For Ga2In2TeSe3 (Fmm2), the shear strain between [010] and [001] was sought at which the mean nearest-neighbour distance equals 2.6403 Å to within 0.0002 Å, using GPAW with PBEsol. No settings other than 0, +1.8, +3.6 and +5.4 % are accessible in the calculations.

At 0 %, the first calculation yielded 2.6585 Å.

A value that was too high was obtained with the first run, which used an extreme setting. Settings on one side only are left to be tried. +1.8 % was run next and yielded 2.6569 Å.

Since the target was approached but not reached, the setting was taken further to +3.6 %, where 2.6410 Å was obtained.

The last step went in the right direction but not far enough, so the next run was made further on, at +5.4 %. It gave 2.6404 Å.

The required value of 2.6403 Å is reproduced within the tolerance. No further settings were tried.